**Searching films that contain tin for a given surface energy**

Out of 13 films that contain tin, we want the one with a surface energy of 0.253 J/m², within 0.060 J/m². Candidates are calculated in turn with PET-OMat-S, using UPET. Earlier calculations give the mean nearest-neighbour distance of each candidate. The table below lists them.

| candidate | crystal structure | film | mean nearest-neighbour distance (Å) |
|---|---|---|---|
| Sn4As3(10-11) | R-3m | 10.7 Å | 2.76 |
| ZrCuSn2(100) | P4/nmm | 6.2 Å | 2.81 |
| InSnBi(100) | I4mm | 7.2 Å | 3.14 |
| SnPb4Te5(11-20) | R-3m | 6.8 Å | 3.05 |
| ThPdSn(110) | half-Heusler | 7.1 Å | 2.85 |
| Cu2Sn3(0001) | P6_3/mmc | 6.3 Å | 2.68 |
| SnSb(001) | rock salt | 9.3 Å | 3.03 |
| SiSnC2(11-20) | R3m | 8.3 Å | 1.92 |
| HfTiNi2Sn2(110) | Pmn2_1 | 11.5 Å | 2.53 |
| NiPdSn2(100) | Pmn2_1 | 5.8 Å | 2.58 |
| Sn4PbSe5(110) | I4/mmm | 6.0 Å | 2.75 |
| CoAgSn2(010) | Pmn2_1 | 6.9 Å | 2.65 |
| SnC(11-20) | P3m1 | 7.1 Å | 1.90 |

Among films that contain tin, a larger mean nearest-neighbour distance has mostly gone with a lower surface energy in earlier results. That guides which candidate we try. For HfTiNi2Sn2(110), the first candidate, the surface energy is 1.925 J/m². That is too high, so the next pick has a larger mean nearest-neighbour distance: SnPb4Te5(11-20), at 3.05 Å. It gives 0.397 J/m². Fit a straight line to the last two results and the target falls at a mean nearest-neighbour distance of roughly 3.10 Å. We take InSnBi(100), with 3.14 Å, and get 0.247 J/m². That matches the target 0.253 J/m² within the tolerance, so this is the crystal we wanted.